## PbTiO3 (P4mm): adjusting the shear strain between [001] and [110] to reach a set mean nearest-neighbour distance

Using the unnamed code and rVV10, we search for the shear strain between [001] and [110] at which PbTiO3 (P4mm) reaches a mean nearest-neighbour distance of 2.0036 Å within 0.0020 Å. Calculations are available only at the following settings: 0, +2.25, +4.5 and +6.75 %.

We begin at +4.5 % and obtain 1.9921 Å. Because the result is too low and one run gives no direction, we add a run at +2.25 %, which yields 1.9993 Å. The linear estimate from the last two runs is about +0.9 %. Taking the nearest setting, 0 %, we find 2.0073 Å. Since 0 % and +2.25 % are neighbours and their results straddle 2.0036 Å without either falling within the tolerance, no available setting fits. The best we can do is 0 %, at 2.0073 Å. Drawing a straight line between the two results, the target is reached at about +1.0 %.